Objective: identify which of 14 crystals of space group Pm has a minimum optical phonon frequency of 141 cm⁻¹, within 5 cm⁻¹. The minimum optical phonon frequency is calculated for one candidate at a time with PET-MAD-S 1.6 in UPET 0.3.1.

Values of volume per atom for all candidates are available from earlier calculations and are given in the table.

| candidate | volume per atom (Å³) |
|---|---|
| NaScAl4 | 19.37 |
| Si5C7 | 9.33 |
| Ta2WCN2 | 11.37 |
| Al2InBAs4 | 21.53 |
| Cd6TeSe3S2 | 28.60 |
| TiPt3Si3Ge | 15.57 |
| Ti2PdPtSi4 | 14.88 |
| Zr3HfSi4 | 17.50 |
| MgZn2CdS4 | 21.65 |
| NbV2CN2 | 10.36 |
| MgPt3N3F3 | 13.51 |
| Si2Pb3C3 | 21.74 |
| Ge5C3 | 14.27 |
| HfTaC2 | 11.72 |

The choice is guided by earlier results for crystals of space group Pm: in these, the minimum optical phonon frequency is mostly lower where the volume per atom is larger. The search begins with MgPt3N3F3, which gives 53 cm⁻¹. Below target. Selecting a smaller volume per atom: Si5C7, volume per atom 9.33 Å³, result 155 cm⁻¹. Assuming a linear relation between the last two points gives 9.90 Å³. The remaining candidate closest to this in volume per atom is NbV2CN2 (10.36 Å³). Its value is 219 cm⁻¹. For NbV2CN2, the deviation from the target increased, against the expected tendency. This shows that volume per atom is not the only factor. The search proceeds. Since the value exceeds the target, the search moves to a larger volume per atom. HfTaC2, at 11.72 Å³, gives 92 cm⁻¹. The two most recent results, on a straight line, reach the target at a volume per atom of approximately 11.20 Å³. Calculated next: Ta2WCN2 (11.37 Å³), with 144 cm⁻¹. This crystal meets the criterion, which concludes the search.